Identification of a crystal with a specified electronic permittivity among crystals that contain oxygen

The search concerns which of 9 crystals that contain oxygen has an electronic permittivity of 4.071 to within 0.070. Candidates are evaluated one by one using r2SCAN+D3(BJ) in the unnamed code. For each candidate, the minimum direct gap obtained in earlier calculations is summarised in the table below.

| candidate | structure | minimum direct gap (eV) |
|---|---|---|
| LaYAl2O6 | R32 | 5.100 |
| TiO2 | P4_2/mnm | 2.228 |
| ThGeO4 | I4_1/a | 4.927 |
| PaYO4 | I4_1/amd | 3.420 |
| RbTaO3 | cubic perovskite | 3.005 |
| ScAlO3 | R3c | 5.408 |
| CaBiAsO6 | P312 | 2.463 |
| SrTiO3 | cubic perovskite | 2.643 |
| AlAgO2 | P6_3/mmc | 3.051 |

In previous results for crystals that contain oxygen, the minimum direct gap and the electronic permittivity tend to move in opposite directions, so a larger minimum direct gap is taken to indicate a lower electronic permittivity when candidates are selected.

Calculation of the first candidate, RbTaO3, gives 5.142.

The result lies above the target, and the next candidate is therefore ThGeO4, whose minimum direct gap is larger at 4.927 eV. A value of 4.111 is obtained.

The target of 4.071 is thus met by this crystal, and no further candidates were examined.